At which biaxial strain in the (001) plane would the mean nearest-neighbour distance of TeSe5 (C2) come to 2.4928 Å, within 0.0010 Å? This was determined by PBE+D3(BJ) calculations in VASP 6.6.1. The set of settings at which runs could be made was restricted to -2.4, -1.2, 0, +1.2 and +2.4 %.

The first run, at 0 %, gave 2.4901 Å.

As the value fell short of the target and one run could not show the direction, a second run was made at −2.4 %. It returned 2.5029 Å.

Because the target lay between the results for −2.4 % and 0 %, the search continued at −1.2 %. This gave 2.4959 Å.

No setting satisfied the tolerance. The results for the neighbouring settings −1.2 % and 0 % enclosed the target of 2.4928 Å, and the closer one was for 0 %, at 2.4901 Å. A straight line through both results crossed the target at about −0.6 %.